## The maximum zone-centre phonon frequency without LO shift of crystals that contain yttrium: a search for a target value

We have 10 crystals that contain yttrium. We want one with a maximum zone-centre phonon frequency without LO shift of 607 cm⁻¹, give or take 20 cm⁻¹. Each candidate is calculated in turn, using PBE in the unnamed plane-wave code.

Below is the known mean atomic mass of each candidate.

```
candidate  structure  mean atomic mass (u)
Y2ScGaN4      I4/mmm                  43.6
YSc4N5        I4/mmm                  33.9
YTiSi         P4/nmm                  55.0
Y2Si2O7         C2/m                  31.5
Y2ScBN4       I4/mmm                  36.2
KYZr2O6         Amm2                  40.6
Y2ScInN4      I4/mmm                  49.2
YScPb         I4/mmm                 113.7
Y2ScAlN4      I4/mmm                  38.2
YScAl2O6       I-42m                  28.4
```

Among crystals that contain yttrium, a higher mean atomic mass mostly goes with a lower maximum zone-centre phonon frequency without LO shift. This guides our choice. First up: Y2ScInN4. We get a maximum zone-centre phonon frequency without LO shift of 501 cm⁻¹. Since the value is too low, a crystal with a lower mean atomic mass is chosen next. This is Y2ScAlN4, with 38.2 u, and it gives 610 cm⁻¹. So this is the crystal that matches the target of 607 cm⁻¹. The search ends.